The task is to find the biaxial strain in the (111) plane at which ZnO (zinc blende) has a volume per atom of 11.914 Å³, within 0.020 Å³, using PBEsol in GPAW 26.7.0. The choice is limited to 0, +1, +2 and +3 %, since runs are possible only there.

Starting at 0 %, the value is 11.784 Å³.

+1 % comes next and gives 11.914 Å³. It was chosen because the value so far is too low and stretching a crystal usually gives it more volume.

This is within the tolerance, so the search ends after two runs.